Which of the 9 crystals of space group R3 has an elastic constant C44 of 86.2 GPa, within 3.0 GPa? To answer this, candidates were calculated one after another with r2SCAN+rVV10 in the unnamed plane-wave code. Values of formation energy for each candidate, taken from earlier calculations, are listed below.

```
candidate	formation energy (eV/atom)
Hf3Te5Se	-1.07
PbSb2O6	-1.33
YSc2AlO6	-3.68
MgZnSn2O6	-2.09
MgHf2ZnO6	-3.17
YScAl2O6	-3.51
SnSb2O6	-1.37
MgZnGe2O6	-2.12
Mo3Te5Se	-0.28
```

Among crystals of space group R3, earlier results show that a higher formation energy generally goes with a lower elastic constant C44. This trend guided the choice of candidates. MgZnGe2O6 was calculated first, with an elastic constant C44 of 65.3 GPa. Since the value was too low, MgHf2ZnO6 was calculated next, its formation energy of -3.17 eV/atom being lower. The result was 56.7 GPa. Against expectation, MgHf2ZnO6 took the value further from the target. The formation energy therefore does not determine the outcome on its own, and the search proceeded. With the result below the target, the search moved to YSc2AlO6, whose formation energy is lower at -3.68 eV/atom, and obtained 87.3 GPa. As the value lies within the tolerance, this is the crystal sought, found after three runs.